Finding the biaxial strain in the (0001) plane that gives Ge (P6_3/mmc) a chosen strain normal to the plane

For Ge (P6_3/mmc), the question is which biaxial strain in the (0001) plane gives a strain normal to the plane of 1.0 % within 0.1 %. It is answered with Tersoff calculations, run in LAMMPS. For this question the available settings are -2.4, -1.2, +1.2 and +2.4 %. No other values can be computed.

A first run is made at -1.2 %. It gives 0.5 %. Here the value is too low, and a crystal that is stretched in a plane usually gets thinner across it. This points to -2.4 % as the next setting, which yields 1.0 %. The target, 1.0 %, is reached within the tolerance, so the search ends.